## Selecting a crystal by minimum direct gap from crystals that contain arsenic

We search 9 crystals that contain arsenic for a minimum direct gap of 0.67 eV, within 0.04 eV, running LDA in CP2K on a single candidate at each step. From earlier calculations, the formation energy of every candidate is already known:

| candidate | formation energy (eV/atom) |
|---|---|
| Al4InSbAs4 (Imm2) | -0.36 |
| Al2AsP (Pmn2_1) | -0.56 |
| Al4SbAs3 (Amm2) | -0.39 |
| In7AsP6 (R3m) | -0.22 |
| Al7SbAs6 (I-4m2) | -0.44 |
| Al7As2P3N2 (Cm) | -0.71 |
| Al3Ga2As2P3 (Cm) | -0.50 |
| Al3AsP2 (Imm2) | -0.59 |
| Ga2AsP (Pmn2_1) | -0.37 |

The choice follows a trend in earlier results for crystals that contain arsenic: where the formation energy is higher, the minimum direct gap is mostly smaller.

We start with Ga2AsP, which gives 1.02 eV. This is too high, so the next candidate has a higher formation energy: In7AsP6, at -0.22 eV/atom. It gives 0.24 eV. The result lies below the target. We move to a lower formation energy and take Al4InSbAs4 (-0.36 eV/atom), which yields 0.94 eV. This concludes the search with no crystal found. The data collected so far, together with the rule that steers the search, require formation energy between -0.36 eV/atom and -0.22 eV/atom for a crystal at 0.67 eV. None of the remaining candidates meets this condition. The closest case is that of Al4InSbAs4, at 0.94 eV, and the search stops after three runs.